Our task is to find the strain along [010] under uniaxial stress that brings the transverse strain of Al3AsPN (Imm2) to 0.13 %, within 0.03 %. Each trial is a calculation with PET-OMat-S, run in UPET. The available settings are limited to -1, -0.5, +0.5 and +1 %. Other settings cannot be computed.

A first calculation at +0.5 % gives −0.14 %. Here the result is too low. Since a crystal that is stretched in one direction usually shrinks across it, we can tell where to look rather than guess. The next run uses −1 %, and it yields 0.29 %.

Following the straight line through the last two runs leads to about −0.44 %. So the next run is at −0.5 %, which yields 0.14 %. The result lies within the tolerance, so no further runs are needed.

The following table sums up the runs. They are listed in the same order as they were performed.

| strain (%) | transverse strain (%) |
|---|---|
| 0.5 | −0.14 |
| −1 | 0.29 |
| −0.5 | 0.14 |